Goal of this workflow: among 12 crystals of space group P3m1, find one whose volume per atom is within 0.800 Å³ of 10.312 Å³. The candidates are calculated one at a time in SevenNet at the SevenNet-l3i5 level. The table below lists the mean atomic mass of each candidate, which is already known.

```json
[
  {"candidate": "SiSnC2", "mean atomic mass (u)": 42.70},
  {"candidate": "Ti2Nb3WN6", "mean atomic mass (u)": 53.53},
  {"candidate": "HfTi4CrN6", "mean atomic mass (u)": 42.17},
  {"candidate": "Ga3AlAs4", "mean atomic mass (u)": 66.98},
  {"candidate": "In2SbP", "mean atomic mass (u)": 95.59},
  {"candidate": "Cs3BiSbBr9", "mean atomic mass (u)": 103.47},
  {"candidate": "AlWN2", "mean atomic mass (u)": 59.71},
  {"candidate": "Si4SnC5", "mean atomic mass (u)": 29.11},
  {"candidate": "AlCo2Ag2Bi", "mean atomic mass (u)": 94.93},
  {"candidate": "InCoAu2", "mean atomic mass (u)": 141.92},
  {"candidate": "Si3Ge2Sn", "mean atomic mass (u)": 58.04},
  {"candidate": "In3As2N", "mean atomic mass (u)": 84.72}
]
```

In earlier results for crystals of space group P3m1, the volume per atom was mostly larger where the mean atomic mass was higher. We use that to pick the next candidate.

The first candidate is Ga3AlAs4, and its volume per atom comes out at 23.759 Å³. Too high, so we pick a candidate with a lower mean atomic mass. HfTi4CrN6 has 42.17 u and gives 9.810 Å³. The result lies within the tolerance, which makes this crystal the answer.